## A computational search of crystals that contain beryllium for a specified effective electron mass

The effective electron mass is to be calculated, candidate by candidate, for 15 crystals that contain beryllium until one matches 0.554 mₑ within 0.020 mₑ. All runs use r2SCAN in VASP 6.6.1.

Previous calculations provide the following values of minimum direct gap for the candidates:

| candidate | structure | minimum direct gap (eV) |
|---|---|---|
| ZnBeS2 | I-42d | 3.579 |
| CsNaBeF4 | P6_3 | 7.210 |
| ZnBe2Br6 | C222 | 4.256 |
| ZnBe2Cl6 | C222 | 5.517 |
| BeTe | wurtzite | 3.203 |
| ZnBe2H6 | C222 | 6.056 |
| Be4TeSe3 | P-43m | 2.492 |
| BeCdSeS | Pmm2 | 2.034 |
| KBe2BBr2O3 | R32 | 5.506 |
| ZnBe2F6 | C222 | 6.718 |
| Be7HgTe8 | Pm | 1.597 |
| MgBeCd2Te4 | P3m1 | 1.736 |
| RbNaBeF4 | P6_3 | 7.109 |
| Zn2BeSeS2 | I-4m2 | 2.967 |
| ZnBeSn2As4 | I-42m | 0.591 |

The choice of the next candidate follows a trend seen in earlier results for crystals that contain beryllium: a larger minimum direct gap mostly accompanies a larger effective electron mass. For Zn2BeSeS2, the first candidate, the effective electron mass comes out as 0.214 mₑ. The result falls short of the target. We turn to RbNaBeF4, whose minimum direct gap is larger at 7.109 eV, and obtain 0.622 mₑ. A linear estimate from the last two results places the target near a minimum direct gap of 6.419 eV. The closest remaining candidate, ZnBe2F6 at 6.718 eV, yields 0.768 mₑ. ZnBe2F6 departs from the rule of thumb, as its result lies further from the target. Factors beyond minimum direct gap play a role. Since the value lies above the target, we choose ZnBeS2, a crystal with a smaller minimum direct gap (3.579 eV). It returns 0.392 mₑ. From a straight line through the latest two points, the target corresponds to a minimum direct gap of about 4.931 eV. We calculate KBe2BBr2O3 (5.506 eV), the closest match, and obtain 0.428 mₑ. Too low: the next candidate needs a larger minimum direct gap. ZnBe2H6, at 6.056 eV, yields 0.553 mₑ. With the target of 0.554 mₑ met, this crystal is the one sought, found after six runs.